Finding the biaxial strain in the (100) plane that gives KPH2SO3 (Cm) a set minimum direct gap

The biaxial strain in the (100) plane is sought at which the minimum direct gap of KPH2SO3 (Cm) comes to 5.963 eV (tolerance 0.007 eV). Method: HSE06@PBE in GPAW 26.7.0. Before these calculations, the structures were relaxed using PBEsol. The calculations can be run at 0, +1, +2 and +3 % and at no other setting.

The first run, at 0 %, gives 6.052 eV. With the extreme setting the value is too high, which leaves settings on one side only. +1 % comes next and gives 6.005 eV. A linear estimate puts the target at about +1.9 %, so +2 % is next and gives 5.958 eV. The target of 5.963 eV is met within the tolerance, and the search stops here.

Each run described so far appears below, first to last.

<table>
<tr><th>strain (%)</th><th>minimum direct gap (eV)</th></tr>
<tr><td>0</td><td>6.052</td></tr>
<tr><td>1</td><td>6.005</td></tr>
<tr><td>2</td><td>5.958</td></tr>
</table>